Target: an electron affinity of 4.05 eV, within 0.05 eV. Candidates: 16 films that contain indium. Method: PBE0@PBE in GPAW, one calculation per candidate. For the record, r2SCAN was used to relax the crystal structures before these values were calculated. For every candidate, earlier calculations provide the band gap, listed below.

| candidate | crystal structure | film | band gap (eV) |
|---|---|---|---|
| AlGaInAs3(010) | Imm2 | 8.2 Å | 2.4 |
| Al2InBP4(11-20) | P3m1 | 9.4 Å | 2.4 |
| Al2GaInSbAs3(010) | Cm | 4.2 Å | 3.0 |
| AlGa4InN6(010) | Cm | 14.7 Å | 3.6 |
| NaInSe2(11-20) | R-3m | 9.9 Å | 2.6 |
| In2AsP(11-20) | P3m1 | 4.2 Å | 3.3 |
| AlGaIn2P4(010) | Cm | 6.1 Å | 1.9 |
| InAlSb2(11-20) | P3m1 | 4.5 Å | 2.7 |
| GaInP2(11-20) | R3m | 6.0 Å | 1.9 |
| AlGaIn4N6(010) | Cm | 5.1 Å | 2.0 |
| InHO2(100) | Pmn2_1 | 8.3 Å | 3.8 |
| In2O3(010) | Pbcn | 8.3 Å | 2.4 |
| KInS2(11-20) | R-3m | 7.9 Å | 4.1 |
| Al2InN3(110) | Cmc2_1 | 14.7 Å | 3.5 |
| AlGaInN3(100) | P2_1 | 9.8 Å | 3.2 |
| Al2InP3(11-20) | P3m1 | 4.0 Å | 3.6 |

For films that contain indium, earlier data suggest the band gap and the electron affinity mostly move in opposite directions: a larger band gap usually means a smaller electron affinity. This steers the search. First up is AlGa4InN6(010), which gives 3.60 eV. That is too low, so a crystal with a smaller band gap is next: AlGaInN3(100), whose band gap is 3.2 eV. It gives 3.43 eV. Against the rule of thumb, AlGaInN3(100) took the result further from the target. Clearly band gap is not the whole story, and we continue. Since the value falls short, we turn to InAlSb2(11-20), with a smaller band gap of 2.7 eV. The result is 3.16 eV. Contrary to the rule of thumb, InAlSb2(11-20) moved the result away from the target. Other factors besides band gap are at work, so the search continues. Since the value falls short, we turn to AlGaIn2P4(010), with a smaller band gap of 1.9 eV. The result is 4.23 eV. Using a linear estimate, a band gap of about 2.0 eV should hit the target. The best match left is AlGaIn4N6(010), with 2.0 eV, and its result is 4.03 eV. That is a match, which ends the search after five runs.